For Ti6NbN7 (R-3m), we want the pressure that gives a volume per atom of 9.56 Å³ within 0.01 Å³. Calculations with PBE in the unnamed code settle this. Keep in mind that runs can be done only at 0, 3, 6 and 9 GPa.

Starting at 0 GPa, we get 9.75 Å³. Because pressure lowers the volume per atom, a value that is too high calls for 6 GPa next. This run gives 9.56 Å³. This meets the target of 9.56 Å³ within the tolerance, so no further runs are needed. In total the search took two runs.